**A target effective hole mass among crystals of space group Pm**

Among 8 crystals of space group Pm, we look for one with an effective hole mass of 1.626 mₑ, to within 0.050 mₑ. Each candidate is calculated in turn, with LDA in GPAW 26.7.0. The geometries come from an earlier relaxation with r2SCAN+rVV10.

For reference, these are the band gaps of the candidates from earlier calculations.

\begin{tabular}{lr}
\hline
candidate & band gap (eV) \\
\hline
CdSn5S6 & 0.5 \\
GeSnSe2 & 0.6 \\
Sn4TeSeS2 & 0.4 \\
WMo3TeSe3S4 & 0.8 \\
Sn4Se3S & 0.6 \\
WMo3Te3Se3S2 & 0.6 \\
Ge4Se3S & 0.9 \\
WMoO6 & 1.4 \\
\hline
\end{tabular}

We can use a trend from earlier results. For crystals of space group Pm, the effective hole mass is mostly larger where the band gap is larger. Our first calculation, for Sn4Se3S, gives 0.353 mₑ. Below the target, so we choose WMoO6, whose band gap of 1.4 eV is larger, and obtain 1.723 mₑ. The value is too high. Going to a smaller band gap, the next candidate is Ge4Se3S at 0.9 eV, giving 1.475 mₑ. Let's close this search. Our rule and the runs so far tell us the right crystal should sit between 0.9 eV and 1.4 eV in band gap. There is no remaining candidate in that interval. Of everything we computed, WMoO6 came closest, with 1.723 mₑ.